## A screen of crystals that contain carbon for a chosen longitudinal speed of sound

We have 10 crystals that contain carbon. We want one whose longitudinal speed of sound is 6.9 km/s, give or take 0.1 km/s. The longitudinal speed of sound comes from PET-MAD-S 1.6 calculations in UPET, one crystal after another.

The table below gives the mean atomic mass of all candidates. These values are known beforehand.

\begin{tabular}{lrr}
\hline
candidate & structure & mean atomic mass (u) \\
\hline
La3TlC & Pm-3m & 126.6 \\
ZrHf2C2N & P3m1 & 81.0 \\
Ge2Sn3C & Cm & 85.6 \\
Nb3VC2N2 & P-6m2 & 47.7 \\
Zr3TaC4 & Pm-3m & 62.8 \\
TiRuCN & Cm & 43.7 \\
Ti2Nb2C3N & I4/mmm & 41.4 \\
Ta2SiC & Pmm2 & 100.5 \\
HfTa2WC4 & R3m & 96.5 \\
HfTiCN & Cm & 63.1 \\
\hline
\end{tabular}

Earlier results for crystals that contain carbon show that a higher mean atomic mass mostly goes with a lower longitudinal speed of sound. This guides the choice.

1. The first candidate is Nb3VC2N2. Its longitudinal speed of sound comes out at 7.2 km/s.
2. This is too high. So the next crystal should have a higher mean atomic mass. We take HfTiCN, with mean atomic mass 63.1 u. It gives 6.9 km/s.

So the search ends with this crystal, close enough to 6.9 km/s.